The aim is to find, among 12 crystals that contain platinum, one with a heat capacity at 300 K of 25.05 J/(K·mol of atoms) ± 0.04 J/(K·mol of atoms). Candidates are calculated one by one with PBEsol in VASP 6.6.1. The table below lists the mean nearest-neighbour distance of each candidate from earlier calculations.

| candidate | structure | mean nearest-neighbour distance (Å) |
|---|---|---|
| VPt2 | Immm | 2.673 |
| PtBi | NiAs type | 2.805 |
| NbPt | Pmma | 2.768 |
| PtMo | Pmma | 2.718 |
| Pd3Pt | Cu3Au type | 2.744 |
| NaPt2 | cubic Laves | 2.795 |
| NbPt2 | Immm | 2.783 |
| PtSnO4 | P2/m | 2.010 |
| ScPt | CsCl type | 2.825 |
| YPt3 | Cu3Au type | 2.873 |
| PtSn | NiAs type | 2.731 |
| AgPt | P4/mmm | 2.772 |

Among crystals that contain platinum, earlier results link a larger mean nearest-neighbour distance to a higher heat capacity at 300 K in most cases. We use this to choose. First candidate: PtSnO4. Result: 18.37 J/(K·mol of atoms). Too low. Next is NaPt2, whose mean nearest-neighbour distance is larger at 2.795 Å. The result is 24.52 J/(K·mol of atoms). A straight line through the last two results puts the target at a mean nearest-neighbour distance of about 2.863 Å. Of those left, YPt3 is nearest, with 2.873 Å. It gives 25.03 J/(K·mol of atoms). This crystal matches the target. No further candidates are needed.